The aim is to find the share of O replaced by N at which the gap between filled and empty levels of ScGaO3 (C2/m) reaches 0.714 eV, within 0.020 eV. Calculations with PBEsol in Quantum ESPRESSO are used to answer this. Because the runs were restricted to 0, 5.56, 8.33 and 16.67 %, intermediate settings are not considered here.

Starting at 5.56 %, the calculation returns 0.754 eV.

The value is too high. Since one run alone does not indicate the direction, a second calculation follows at 16.67 %, yielding 0.000 eV.

The runs at 5.56 % and 16.67 % fall on either side of the target. A run at 8.33 %, between them, gives 0.677 eV.

The target 0.714 eV falls between the results for 5.56 % and 8.33 %, which are adjacent settings. Both miss the tolerance. Closest: 8.33 %, at 0.677 eV. A straight line between the two results crosses the target near 7.0 %.